We seek, among 13 crystals that contain yttrium, one whose c-axis phonon-limited resistivity at 300 K is 22.6 μΩ cm within 3.0 μΩ cm, calculating the c-axis phonon-limited resistivity at 300 K of one candidate at a time with PBEsol in the unnamed code.

Values of Drude plasma energy from earlier calculations are as follows.

\begin{tabular}{lrr}
\hline
candidate & structure & Drude plasma energy (eV) \\
\hline
YAl2Si2 & P-3m1 & 4.7 \\
Y3Sb2S & P-3m1 & 3.3 \\
YAg2B2C & I4/mmm & 5.0 \\
YPd2Si2 & I4/mmm & 5.4 \\
YTiGe & P4/nmm & 2.5 \\
Y3Mg2Al & P-3m1 & 3.0 \\
YHfN2 & R-3m & 6.4 \\
YCu5 & P6/mmm & 5.7 \\
Li2YB2C & I4/mmm & 4.0 \\
YRu2Si2 & I4/mmm & 4.7 \\
YIr2Si2 & I4/mmm & 4.4 \\
YTe & WC type & 3.6 \\
Y3Mg2In & P-3m1 & 2.6 \\
\hline
\end{tabular}

In earlier results for crystals that contain yttrium, the c-axis phonon-limited resistivity at 300 K is mostly lower where the Drude plasma energy is higher. This is used to select among the candidates.

First, YHfN2. Result: 10.0 μΩ cm.

The result falls short of the target. Next: YCu5, whose Drude plasma energy is lower (5.7 eV). Result: 6.3 μΩ cm.

The result for YCu5 moved away from the target, against the rule of thumb. So Drude plasma energy is not all that counts. The search continues. Since the last result is too low, the next candidate has a lower Drude plasma energy: YAg2B2C, at 5.0 eV, giving 20.9 μΩ cm.

The result matches the target 22.6 μΩ cm, so this is the crystal looked for. The search stops after three runs.